### Solving for pressure: the lattice parameter a of LiInO (P4_222)

Which pressure yields a lattice parameter a of 6.2530 Å (within 0.0200 Å) for LiInO (P4_222)? We answer with PBE calculations in VASP. Runs are possible at 0, 2, 4, 6 and 8 GPa, and at no other setting.

A first run at 8 GPa returns 6.1007 Å. We know that pressure usually shortens the lattice parameters. With the current value too low, this points to 6 GPa, which yields 6.1738 Å. The linear estimate from the last two runs points to about 3.8 GPa. We run at 4 GPa, the closest available setting, and obtain 6.2560 Å. We accept this result, since it falls within the tolerance around the target 6.2530 Å. The search ends after three runs.